The question was at which pressure the density of AlNi (CsCl type) reached 6.601 g/cm³, within 0.030 g/cm³. I answered it with calculations using EAM in LAMMPS. The set of settings open to calculation was 0, 4, 8 and 12 GPa, and nothing else.

My first run was at 4 GPa. It gave 6.413 g/cm³.
Since pressure raises the density and the current value was too low, the next run went to 8 GPa. That run gave 6.552 g/cm³.
The step was in the right direction but too small. Going further to 12 GPa gave 6.679 g/cm³.
No setting hit the target. The results for 8 GPa and 12 GPa, which are neighbours among the available settings, bracketed 6.601 g/cm³, but neither was within the tolerance. The closest was 8 GPa at 6.552 g/cm³, and a straight line between the two results reaches the target at about 9.5 GPa.